We sought to identify which of 11 crystals that contain hafnium has a volume per atom of 11.1 Å³, to within 0.2 Å³, by calculating the volume per atom of one candidate at a time with PET-OMAD-S in UPET.

For each candidate the mean atomic mass is already available, and the values are listed below.

| candidate | structure | mean atomic mass (u) |
|---|---|---|
| SrHfSb2Se2 | P4mm | 111.26 |
| Hf2Mo3N5 | R-3m | 71.49 |
| Hf5Al2C3 | R-3m | 98.24 |
| Zr3Hf3N4 | C2/m | 86.52 |
| Hf2TiO6 | Immm | 55.65 |
| Zr2HfNb2N5 | R3m | 61.68 |
| HfSi2 | Cmcm | 78.22 |
| HfSnO3 | cubic perovskite | 69.04 |
| Zr2HfTa3N6 | P-62m | 82.32 |
| HfTiO4 | P-4m2 | 48.39 |
| HfTi2WSi4 | Pm | 71.30 |

Earlier data for crystals that contain hafnium suggest that the mean atomic mass and the volume per atom vary together: where the mean atomic mass is higher, the volume per atom is mostly larger as well. The choice of candidates followed this pattern. The initial candidate was SrHfSb2Se2, whose volume per atom came out at 25.1 Å³. To lower the value, a candidate with a lower mean atomic mass was selected. HfTiO4, with 48.39 u, gave 10.3 Å³. Fitting a straight line to the last two results suggests a mean atomic mass of roughly 51.79 u. Hf2TiO6, at 55.65 u, is the closest of the candidates left and gave 10.1 Å³. The result for Hf2TiO6 moved away from the target, contrary to the rule of thumb, which indicates that the mean atomic mass is not the only factor. The search was nevertheless continued. With the result below the target, the search moved to Zr2HfNb2N5, whose mean atomic mass is higher at 61.68 u, and obtained 11.2 Å³. As the value lies within the tolerance, this is the crystal sought, found after four runs.